Among 10 crystals of space group I-42m, one with a transverse speed of sound of 2.24 km/s (tolerance 0.03 km/s) is sought. Candidates are calculated one after the other with PET-MAD-S 1.6 in UPET 0.3.1.

For each candidate, the mean nearest-neighbour distance is already known from previous calculations. The values are:

| candidate | mean nearest-neighbour distance (Å) |
|---|---|
| Na2SrPbS4 | 2.64 |
| TiAg4S4 | 2.42 |
| Ag2HgSnSe4 | 2.60 |
| BeAg2SnS4 | 2.28 |
| Zn4Te3Se | 2.54 |
| GaCd2CuS4 | 2.37 |
| TiZnCu2Se4 | 2.42 |
| LiMg2GaS4 | 2.35 |
| BeAg2PbS4 | 2.28 |
| BeAg2GeS4 | 2.26 |

Among crystals of space group I-42m, a larger mean nearest-neighbour distance has mostly gone together with a lower transverse speed of sound in earlier results. The search uses this as a guide.

We start with Ag2HgSnSe4, which gives 1.28 km/s. To bring the value up, we go to a smaller mean nearest-neighbour distance. The candidate BeAg2SnS4, at 2.28 Å, gives 2.24 km/s. This crystal therefore meets the requirement, which completes the search.